Aim: find which of 12 crystals that contain indium has a band gap of 1.46 eV, within 0.06 eV. The band gap is calculated with LDA in PySCF, one candidate at a time. The crystal structures were relaxed beforehand with PBE, a different method. Each candidate's mean atomic mass is already available:

```
candidate	mean atomic mass (u)
AlInSbAs (P222_1)	85
GaIn3N4 (Pm)	59
Sc2Al3InN6 (P3m1)	31
Sc3GaIn2N6 (P31m)	43
AlInO3 (R32)	38
Al2InAs3 (Cmc2_1)	66
Eu2InHg (Heusler)	155
AlInCdTe4 (I-4)	109
Al3GaIn2N6 (P31m)	39
InSb (wurtzite)	118
InSi (wurtzite)	71
AlInAsP (Pmm2)	62
```

Earlier results for crystals that contain indium show a trend. Those with a higher mean atomic mass mostly have a smaller band gap. This guides the choice of candidates.

Run 1 is for Al2InAs3. It gives 0.84 eV. The result is too low. Next is a crystal with a lower mean atomic mass: Al3GaIn2N6, with 39 u. It gives 1.46 eV. The result is within the tolerance. This crystal is the answer. The search took two runs.